We look for the thickness of a film with (010) faces that gives AlGa3As2P2 (Cm) an ionisation energy of 5.72 eV, to within 0.02 eV. Each run is an HSE06@PBE calculation in GPAW. The structures were relaxed beforehand with r2SCAN, a different method. Each run must use one of the listed settings. These are 3.9, 5.9, 7.9 and 9.8 Å.

We start at 3.9 Å. The result is 5.95 eV.

At the end of the range, the first run gave a value that is too high. That leaves settings on one side only. Next is 5.9 Å, which gives 5.72 eV. It meets the tolerance. In total the search took two runs.